This memo tracks a search on Li2Se (antifluorite). The pressure is varied until the phonon-limited hole mobility at 300 K is 35.50 cm²/(V s) within 1.00 cm²/(V s). All runs use PBEsol in Quantum ESPRESSO 7.5. The mobility also draws on other calculations: HSE06 bands from VASP, and GGA electron–phonon couplings from Quantum ESPRESSO. We can run at 0, 1.5, 3 and 6 GPa and at no other setting.

Start at 0 GPa. Result: 29.93 cm²/(V s). The first run used a setting at the end of the range. Its result was too low. Only settings on one side remain. The next run uses 1.5 GPa. It gives 36.07 cm²/(V s). This is within the tolerance. The search ends after two runs.